Finding the pressure that sets the lattice parameter c of Ge3C2 (Imm2)

For Ge3C2 (Imm2), we search for the pressure that gives a lattice parameter c of 31.175 Å within 0.050 Å. The runs use LDA in SIESTA. Calculations are available only at 0, 4, 8 and 16 GPa.

Run one uses 8 GPa and gives 30.602 Å. Because pressure usually shortens the lattice parameters, a result that is too low points to 0 GPa. That setting gives 31.181 Å. The target is reached within the tolerance. In total, two runs were made. Interpolated, the setting for exactly 31.175 Å is about 0.08 GPa.